Question: at which strain along [0001] under uniaxial stress does the mean nearest-neighbour distance of CoPd (P3m1) reach 2.5513 Å, within 0.0020 Å? Calculations with EAM in LAMMPS 22 Jul 2025 answer it. The calculations can be done at -2.4, -1.2, 0, +1.2 and +2.4 % and at no other setting.

The first run is at 0 %. It gives 2.5834 Å. Because stretching a crystal usually moves its atoms apart and the current value is too high, the next setting to try is -2.4 %. This yields 2.5502 Å.

This lies within the tolerance. The search ends. The runs, interpolated, place exactly 2.5513 Å near -2.32 %.